# GaInAsN (R3m): biaxial strain in the (11-20) plane required for a target volume per atom

The task is to find the biaxial strain in the (11-20) plane that brings the volume per atom of GaInAsN (R3m) to 18.59 Å³, within 0.02 Å³, with PBEsol calculations in Quantum ESPRESSO 7.5. No settings other than -2, -1, 0, +1 and +2 % were accessible to the calculations.

Starting at 0 %, the result is 18.63 Å³. The result is too high, and because stretching a crystal usually gives it more volume, the search moves to -2 %, where the value is 18.43 Å³. Since the target falls between the results at -2 % and 0 %, the next run is at -1 %, which gives 18.58 Å³. This lies within the tolerance, and the search ends after three runs. An interpolation between the runs places exactly 18.59 Å³ at about -0.80 %.